Finding the biaxial strain in the (001) plane at which HfSiSn2O8 (Pmmm) reaches a target density

Which biaxial strain in the (001) plane gives HfSiSn2O8 (Pmmm) a density of 7.16 g/cm³, within 0.02 g/cm³? Runs with PBEsol in VASP 6.6.1 are carried out until this is settled. Only the settings -2, -1, 0, +1 and +2 % can be used in the calculations.

The first run, at 0 %, gives 7.03 g/cm³. The value obtained so far is too low. Since stretching a crystal usually lowers its density, the next run uses -2 %, which gives 7.27 g/cm³.

A linear estimate from the last two runs places the target near -1.1 %. We therefore run at -1 %, the closest setting available, and obtain 7.15 g/cm³. Since this is within the tolerance, the search is complete.